This section searches 13 crystals that contain antimony for a minimum direct gap of 1.473 eV, with a tolerance of 0.070 eV. The calculations use r2SCAN in VASP 6.6.1 and proceed candidate by candidate. The structures used here come from an earlier relaxation with PBEsol.

The candidates and their known mean atomic masses appear in the table.

```
candidate          structure  mean atomic mass (u)
K2Li8NbSbO10              P1                  23.1
Sr2SbF                P4/mmm                  79.0
YNiSb           half-Heusler                  89.8
Al5In3Sb4As2P2            Cm                  73.6
Al12BiSb2As3P6            P1                  49.5
NbSn2SbO6               Amm2                  54.8
Al4SbAs2P                 Cm                  51.3
InAlSb2                 P3m1                  96.3
Bi3SbTe3Se3               Cm                 136.8
BiSbSe3                   Cc                 113.5
Al2Ga5SbAs6              R3m                  69.6
Ga4SbP3                 Amm2                  61.7
ScAlSb2O6               C2/m                  41.1
```

Among crystals that contain antimony, a higher mean atomic mass has in earlier results mostly gone together with a smaller minimum direct gap. The search draws on this tendency. The first candidate is BiSbSe3. Its minimum direct gap comes out as 0.946 eV. Too low a result points to a crystal with a lower mean atomic mass. The choice is InAlSb2, with 96.3 u. It yields 0.927 eV. For InAlSb2, the value moved the wrong way. So the mean atomic mass does not decide the matter alone. The search proceeds. Since the value is too low, the next candidate should have a lower mean atomic mass. For Al5In3Sb4As2P2 (73.6 u), the result is 0.882 eV. The result for Al5In3Sb4As2P2 moved away from the target, against the rule of thumb. The mean atomic mass is evidently not all that counts. The search continues. Since the value is too low, the next candidate should have a lower mean atomic mass. For NbSn2SbO6 (54.8 u), the result is 1.490 eV. With this result the target is met within the tolerance. This crystal is the answer, and the search took four runs.